## Searching crystals of three elements for a set band gap

We searched 13 crystals of three elements for a band gap of 3.24 eV within 0.10 eV, running mBJ in VASP on one candidate at a time. Structural relaxation had been done separately, with PBEsol.

The mean atomic mass was already known for each candidate and is listed below.

| candidate | structure | mean atomic mass (u) |
|---|---|---|
| WSeO6 | Fm-3m | 44.9 |
| PbZrO3 | cubic perovskite | 69.3 |
| Al2InN3 | I-4m2 | 35.1 |
| Cd4Te3Se | P-43m | 113.9 |
| NaCrO2 | C2/m | 26.7 |
| Zn4Te3Se | P-4m2 | 90.4 |
| HfTiO4 | I-4m2 | 48.4 |
| NaAlH4 | P4_2/nmc | 9.0 |
| KLaS2 | R-3m | 60.5 |
| MgZnO2 | P-6m2 | 30.4 |
| Al3GaSb4 | Amm2 | 79.7 |
| Tl2SnSe3 | P-1 | 127.4 |
| AlCuS2 | I-42d | 38.7 |

The choice was guided by earlier results for crystals of three elements: a higher mean atomic mass mostly went with a smaller band gap. We started with NaCrO2, which gave 3.56 eV. The result was above the target, so Al2InN3 came next, at a higher mean atomic mass of 35.1 u. It gave 2.71 eV. The linear estimate pointed to a mean atomic mass of about 29.9 u. Among the remaining candidates, MgZnO2 was nearest with 30.4 u, and it gave 3.26 eV. This crystal was the one sought, which ended the search.